Pressure required for a given mean nearest-neighbour distance of Si4Ge3Sn4C5 (P3m1)

For Si4Ge3Sn4C5 (P3m1), the pressure is adjusted until the calculated mean nearest-neighbour distance lies within 0.001 Å of 2.096 Å. All runs use rev-vdW-DF2 in VASP. Runs can be performed at 0, 1.5, 3 and 6 GPa, and at no other setting.

At 0 GPa the calculation yields 2.104 Å.
Present result: too high. Relevant relation: pressure usually brings the atoms closer together. Next setting: 3 GPa. Result at 3 GPa: 2.088 Å.
A straight line through the last two runs reaches the target at about 1.5 GPa. The nearest available setting is 1.5 GPa, which gives 2.096 Å.
The result lies within the tolerance, so the search ends here.